The question addressed here is which strain along [11-20] under uniaxial stress yields a mean nearest-neighbour distance of 2.5151 Å for Mo2Sn2SeS7 (P3m1), within 0.0005 Å. It is answered by PBE+D3(BJ) calculations in VASP. Runs can be carried out at 0, +0.5, +1 and +1.5 % and at no other settings.

Starting at +1.5 %, the calculation yields 2.5046 Å. With the first run placed at the extreme setting and its value too low, all remaining candidates lay on one side. Of these, +0.5 % was calculated next and yielded 2.5137 Å. The target has not yet been reached in the direction taken, and the search is continued at 0 %, where 2.5153 Å is obtained. The result therefore agrees with the target of 2.5151 Å within the tolerance, so no further runs were made. In total, three runs were required. The setting that would give exactly 2.5151 Å is estimated by interpolation to be about +0.062 %.